One candidate at a time, r2SCAN calculations in VASP give the Grüneisen parameter of 12 crystals that contain selenium, with the aim of reaching 1.477 within 0.040. Earlier calculations provide the Debye temperature for every candidate, as listed in the table.

```
candidate,structure,elastic Debye temperature (K)
Mg5Se4S,Immm,428
IrSbSe,P2_13,351
HgSe,P3_221,123
InCuSe2,I-42d,232
Ba5Se4S,Immm,222
Cu2HgSiSe4,I-42m,240
Be2TeSe,I-42d,391
Mg4TeSe3,P-43m,244
Cu3AsSe4,P-43m,245
InSe,Pnnm,190
SiSe2,I-42d,233
Ca5Se4S,Immm,362
```

In earlier results for crystals that contain selenium, a larger Grüneisen parameter is mostly found together with a higher Debye temperature. This helps in picking the next candidate.

InCuSe2 is calculated first. Its Grüneisen parameter is 0.929.

The result is too low. Turning to a higher Debye temperature, the next candidate is IrSbSe (351 K), which gives 1.486.

This crystal is the one that was looked for, and the search ends after two runs.